**Crystals that contain aluminium screened for a target mean nearest-neighbour distance**

This entry records the search for a crystal, among 16 crystals that contain aluminium, with a mean nearest-neighbour distance of 2.45 Å, within 0.04 Å. The mean nearest-neighbour distance is calculated with HSE06 in the unnamed code, one candidate at a time. The following table lists the candidates together with their mean atomic mass, which is already known.

| candidate | mean atomic mass (u) |
|---|---|
| ScAl3C3 (P6_3/mmc) | 23.13 |
| Li3AlGa2O6 (Cm) | 23.60 |
| AlSb (Cmcm) | 74.37 |
| La2ScAlO6 (C2/m) | 44.58 |
| Al3AsN2 (I-4m2) | 30.65 |
| AlN (wurtzite) | 20.49 |
| AlCuPd2 (I4/mmm) | 75.84 |
| Sc4AlInN6 (Cmmm) | 33.81 |
| BaZrAl2O6 (R32) | 37.85 |
| AlInPt6 (P4/mmm) | 164.04 |
| TiAl2 (Cmcm) | 33.94 |
| AlGa4InN6 (Cmmm) | 42.06 |
| AlGaInSb3 (Cm) | 96.13 |
| CaZrAl2O6 (R32) | 28.13 |
| ScAlGa2O6 (C2/m) | 30.74 |
| AlNiCu (Imma) | 49.74 |

Earlier results for crystals that contain aluminium show that those with a higher mean atomic mass mostly have a larger mean nearest-neighbour distance. This trend guides the choice of the next candidate. The initial calculation, for AlGaInSb3, returns 2.69 Å. Too high, so AlSb is tried next, with a lower mean atomic mass of 74.37 u. Its result is 2.78 Å. For AlSb the value moved in the wrong direction. This indicates that the mean atomic mass does not fully determine the result, and the search goes on. With the value too high, AlGa4InN6 is chosen next for its lower mean atomic mass of 42.06 u. The calculation returns 2.07 Å. From the last two results, a linear estimate suggests a mean atomic mass of about 59.35 u. The nearest candidate still available is AlNiCu, with a mean atomic mass of 49.74 u. It returns 2.46 Å. This crystal therefore meets the target of 2.45 Å within the tolerance and is the one sought.